We seek the pressure at which TiSi2O6 (C2) attains a lattice parameter c of 5.40 Å to within 0.02 Å, determining it through SevenNet-0 calculations in SevenNet 0.13.0. It should be kept in mind that the available settings are limited to 0, 2.5, 5, 7.5 and 10 GPa.

The search begins at 0 GPa, where the result is 5.85 Å. The result so far was too high, and since pressure usually shortens the lattice parameters, the next run used 2.5 GPa, which gave 5.65 Å. Linear estimation from the two most recent results places the target near 5.6 GPa. The closest setting on offer is 5 GPa, where the result is 5.51 Å.

On a linear estimate the target lies at about 7.0 GPa, and at 7.5 GPa, the nearest setting available, one obtains 5.44 Å. The last two results, joined by a straight line, point to a setting of about 8.9 GPa. The nearest one, 10 GPa, gives 5.40 Å. Since this meets the target of 5.40 Å within the tolerance, the search ended here, having required five runs in all.